This entry records a search for the pressure at which Si2C3 (R3m) attains a lattice parameter a of 2.7860 Å to within 0.0010 Å, using rev-vdW-DF2 in VASP. Calculations for this entry are available only at 0, 2, 4 and 6 GPa.

The search begins at 4 GPa, where the result is 2.7952 Å. So far the result is too high. It is known that pressure usually shortens the lattice parameters, so 6 GPa is the natural next step, and it gives 2.7858 Å. This meets the target of 2.7860 Å within the tolerance, and the search is complete. Exactly 2.7860 Å would correspond, by interpolation between the runs, to about 5.96 GPa.